Among 13 crystals that contain tantalum, I searched for one whose formation energy is -3.63 eV/atom to within 0.10 eV/atom. Each candidate was calculated separately with LDA in VASP 6.6.1. From earlier calculations I already have the mean nearest-neighbour distance for every candidate, as shown in the following table.

\begin{tabular}{lrr}
\hline
candidate & structure & mean nearest-neighbour distance (Å) \\
\hline
TaWMo4 & Cmmm & 2.71 \\
HfTaNb2N4 & Pmm2 & 2.18 \\
Li7TaSe6 & R3 & 2.47 \\
TaV2N3 & P-6m2 & 2.08 \\
Ta4NbMoC6 & Cm & 2.19 \\
Ti2TaRu3 & P4/mmm & 2.63 \\
LuTaO4 & P-4m2 & 2.06 \\
TaMoTe2S2 & P-6m2 & 2.58 \\
Ba2TaFeO6 & P4/mmm & 2.12 \\
TaNb5 & P2/m & 2.80 \\
Ba4Zr3TaO12 & Im-3m & 2.22 \\
Ta3Nb3W2 & Pmmm & 2.78 \\
Ta2Nb2AsP3 & C2 & 2.51 \\
\hline
\end{tabular}

To choose among the candidates, I rely on earlier results for crystals that contain tantalum, which show that those with a larger mean nearest-neighbour distance mostly have a higher formation energy.

My first calculation was for HfTaNb2N4. It gave -1.70 eV/atom. Since the value exceeds the target, I took LuTaO4, whose mean nearest-neighbour distance is smaller at 2.06 Å. The result was -3.59 eV/atom. The calculation for LuTaO4 gave -3.59 eV/atom, which meets the target of -3.63 eV/atom. The search took two runs.